# HfB2 (P6/mmm): choosing the share of Hf replaced by Zr to obtain a given longitudinal speed of sound

We seek the share of Hf replaced by Zr at which HfB2 (P6/mmm) attains a longitudinal speed of sound of 7.3 km/s, within 0.1 km/s, using PET-OMAD-S calculations in UPET. Calculations are, however, available only at 0, 33.3, 66.7 and 100 %, so the answer must be drawn from these settings alone.

A first calculation at 0 % produces 6.7 km/s. At the extreme setting tried first, the value came out too low. This leaves only the settings on one side of it, and of these 33.3 % is the next to be tried, yielding 7.3 km/s. With the target met to within the tolerance, nothing further is required.